## Picking out one of the crystals of space group Pm that contain phosphorus by its shear modulus

Using PET-MAD-S 1.6 in UPET, we calculate the shear modulus of 11 crystals of space group Pm that contain phosphorus one at a time until one reaches 29.7 GPa, within 0.5 GPa. The table lists the formation energy of every candidate, taken from earlier calculations.

| candidate | formation energy (eV/atom) |
|---|---|
| AlIn2As2P | -0.44 |
| Al2In2As3P | -0.50 |
| NaLaZn3CdP4 | -0.70 |
| Ca12AsP3N4 | -1.26 |
| Al2GaInSbAsP2 | -0.40 |
| Ca12As3PN4 | -1.29 |
| Cu4BiAs2PS4 | -0.24 |
| GaIn3SbP3 | -0.29 |
| AlGa5As3PN2 | -0.29 |
| Al2Ga3InAs4P2 | -0.51 |
| AlGaInAs2P | -0.48 |

For crystals of space group Pm that contain phosphorus, earlier results link a higher formation energy to a lower shear modulus in most cases. We let this steer the search. We start with AlGaInAs2P, whose shear modulus comes out at 36.5 GPa. That is too high, so we turn to a crystal with a higher formation energy: GaIn3SbP3, with -0.29 eV/atom. It gives 29.4 GPa. That value matches the target, 29.7 GPa, and the search ends after two runs.